## Screening films that contain arsenic for a chosen ionisation energy

The task: find which of 13 films that contain arsenic reaches an ionisation energy of 4.986 eV, within 0.020 eV, calculating one candidate at a time with PBE in VASP.

Known values of mean nearest-neighbour distance from earlier calculations:

```
candidate,crystal structure,film,mean nearest-neighbour distance (Å)
AlIn2AsP2(11-20),P3m1,8.3 Å,2.475
Al3Ga2Sb4As(100),Imm2,6.5 Å,2.630
Al2GaSb2As(100),Imm2,4.3 Å,2.512
Ga3In2As5(11-20),R3m,6.3 Å,2.517
Ga2In3As3P2(11-20),R3m,8.4 Å,2.490
Ga5Sb2As3(100),C2,9.4 Å,2.559
Al3Ga2As2P3(100),Imm2,5.9 Å,2.383
Al2GaAs3(010),–,"12 Å, As at the surface",2.468
InAs(110),zinc blende,6.6 Å,2.670
CuAgAs2S2(100),Pmn2_1,5.8 Å,2.267
AlInSbAs(11-20),R3m,8.7 Å,2.599
AlGa2As3(010),Imm2,12.2 Å,2.470
Ga2SbAs(11-20),P3m1,4.2 Å,2.487
```

The choice is guided by earlier results for films that contain arsenic: where the mean nearest-neighbour distance is larger, values of ionisation energy are mostly lower. The first candidate is AlInSbAs(11-20), with an ionisation energy of 4.892 eV. The value is too low, so Ga3In2As5(11-20) is tried next for its smaller mean nearest-neighbour distance of 2.517 Å. It gives 4.978 eV. Ga3In2As5(11-20) meets the target with 4.978 eV, after two runs.